**Screening crystals that contain zinc for a target Young's modulus**

We look among 11 crystals that contain zinc for one with a Young's modulus of 77 GPa, within 1 GPa. Each candidate is calculated separately with PET-MAD-S 1.6 in UPET. Before starting, it helps to collect what earlier calculations tell us about the volume per atom of each candidate:

```
candidate     structure  volume per atom (Å³)
MgZn3HgS5           R3m                21.407
CdZnS2            P-4m2                22.296
Zn2Pb2SbAsP2         P1                26.561
SrCa3Zn2As4        Amm2                28.929
Zn3O4             Fd-3m                10.544
Rb4ZnP2            R-3m                38.288
Zn3Te2S            C222                25.290
Zn3As2P4          P-43m                19.883
Zn8Te5Se2S           Pm                25.850
Zn2GaIn3Te8          C2                33.202
ZrZnCu2Se3S          P1                22.164
```

Previous results for crystals that contain zinc indicate that the Young's modulus is mostly lower when the volume per atom is larger. That helps us choose among the candidates.

For Rb4ZnP2, the first crystal we calculate, the Young's modulus is 18 GPa. With the value too low, the next choice is Zn3O4, which has a smaller volume per atom of 10.544 Å³ and gives 77 GPa. The answer is Zn3O4: its result, 77 GPa, meets the target. In total, two runs were needed.